### A wanted net spin moment per atom within a set of crystals that contain platinum

We have 13 crystals that contain platinum and want one with a net spin moment per atom of 1.382 μB, give or take 0.050 μB. The net spin moment per atom is calculated with r2SCAN+rVV10, using VASP 6.6.1, for one crystal at a time. The table below lists the volume per atom of each candidate, taken from earlier calculations.

\begin{tabular}{lr}
\hline
candidate & volume per atom (Å³) \\
\hline
FeCo3Ni3Pt (P4mm) & 11.37 \\
VPtSe4 (P-3m1) & 20.98 \\
MnFePt2 (I-4m2) & 14.24 \\
FePd2Pt (Pmmm) & 14.39 \\
VPtSe2S2 (P-3m1) & 19.55 \\
MnPt3 (Cu3Au type) & 14.85 \\
CoPt (CsCl type) & 13.70 \\
Fe3Pt (Cu3Au type) & 13.02 \\
VPt3 (Cu3Au type) & 14.74 \\
Ni3Pt (Cu3Au type) & 11.80 \\
VPt (CsCl type) & 15.00 \\
VPtS4 (P2/m) & 18.38 \\
FeNi2Pt (Pmmm) & 12.15 \\
\hline
\end{tabular}

The search is guided by a trend seen in earlier results for crystals that contain platinum, where a larger volume per atom mostly goes with a smaller net spin moment per atom.

1. The search starts at VPtSe4, and the net spin moment per atom we obtain is 0.201 μB.
2. That is too low, so we turn to a crystal with a smaller volume per atom: VPt, with 15.00 Å³. It gives 1.373 μB.

This crystal meets the target of 1.382 μB within the tolerance, so it is the one we were looking for. The search took two runs.